Of 8 crystals of space group Pnma, one is sought whose effective hole mass comes to 1.7 mₑ, within 0.1 mₑ. Each candidate is calculated in turn with r2SCAN+rVV10 in the unnamed plane-wave code.

The following table lists the minimum direct gap for every candidate, taken from earlier calculations.

```json
[
  {"candidate": "CO2", "minimum direct gap (eV)": 7.3},
  {"candidate": "Se2C", "minimum direct gap (eV)": 2.4},
  {"candidate": "CS2", "minimum direct gap (eV)": 3.2},
  {"candidate": "Sc2Se3", "minimum direct gap (eV)": 0.4},
  {"candidate": "SnSeO4", "minimum direct gap (eV)": 3.5},
  {"candidate": "AsPO4", "minimum direct gap (eV)": 5.5},
  {"candidate": "Te2C", "minimum direct gap (eV)": 1.1},
  {"candidate": "GeS", "minimum direct gap (eV)": 1.3}
]
```

Among crystals of space group Pnma, a larger minimum direct gap has mostly gone with a larger effective hole mass in earlier results, and the search uses this as a guide.

The search starts with CO2, which gives 3.5 mₑ. This is too high, so the next candidate has a smaller minimum direct gap: SnSeO4, at 3.5 eV. It gives 1.4 mₑ. This is too low, so the next candidate has a larger minimum direct gap: AsPO4, at 5.5 eV. It gives 3.5 mₑ. No untried candidate has a minimum direct gap between 3.5 eV and 5.5 eV, the range in which the results and the search rule place the wanted crystal. The search therefore stops without a find. Of the crystals computed, SnSeO4 came closest, at 1.4 mₑ.